What pressure gives NbN (NiAs type) the volume per atom we are after

To find the pressure at which NbN (NiAs type) has a volume per atom of 10.411 Å³ (within 0.020 Å³), I did a series of r2SCAN runs with the unnamed code. I should mention that I'm limited to 0, 4, 8 and 12 GPa, and runs at any other setting aren't possible.

I started at 0 GPa, which gave 10.655 Å³. Because pressure lowers the volume per atom, a value that is too high tells you which side of the range to search. I therefore went to 8 GPa and got 10.414 Å³. That falls within the tolerance, so no further runs were needed.